Among 8 crystals with the Heusler structure that contain tin, we look for one whose volume per atom comes to 17.2 Å³, allowing 0.1 Å³ either way. We calculate the volume per atom with OFR2 in VASP 6.6.1, one crystal at a time. We already know the mean atomic mass of every candidate. It is shown in the table below.

```
candidate  mean atomic mass (u)
LuPd2Sn                     127
TiPd2Sn                      95
ScPd2Sn                      94
MnPt2Sn                     141
MnAg2Sn                      97
MnCo2Sn                      73
MnPd2Sn                      97
MnAu2Sn                     142
```

When we choose among the candidates, a pattern from earlier results helps. In crystals with the Heusler structure that contain tin, those with a higher mean atomic mass mostly also have a larger volume per atom.

First we take LuPd2Sn, for which the volume per atom is 18.2 Å³. The result is above the target. Moving to a lower mean atomic mass leads to MnAg2Sn, whose mean atomic mass is 97 u. The calculation gives 17.9 Å³. Since the value exceeds the target, the next candidate should have a lower mean atomic mass. The calculation for ScPd2Sn, whose mean atomic mass is 94 u, gives 17.2 Å³. Because this result is within the tolerance, this crystal is the one we were looking for.